Ca2OsH6 (Fm-3m): finding the biaxial strain in the (110) plane that gives a chosen volume per atom

For Ca2OsH6 (Fm-3m), the aim is a volume per atom of 10.50 Å³ within 0.02 Å³. The biaxial strain in the (110) plane is varied, and each setting is calculated with MACE-MPA-0 in MACE. The calculations are restricted to the following settings: -1, 0, +1 and +2 %.

The first run, at 0 %, gives 10.64 Å³.

Because stretching a crystal usually gives it more volume, a result that is too high tells us which side of the range to try next. We therefore choose -1 % and obtain 10.49 Å³. This lies within the tolerance, which completes the search.